Calculations with PBE in VASP 6.6.1 were used to find the share of P replaced by As that brought the lattice parameter a of Cs4Sb3P3 (Cm) to 9.99 Å, within 0.01 Å. Only the settings 0, 33.3, 66.7 and 100 % were available for runs.

The series began at 100 %, with a result of 10.09 Å.

The first run had used a setting at one end of the range, and its result was too high. Only settings on one side were left, so 66.7 % came next. It gave 10.05 Å.

Still short of the target after a step in the right direction, so the setting was moved on to 33.3 %. Result: 9.99 Å.

That met the target within the tolerance. The search was closed after three runs.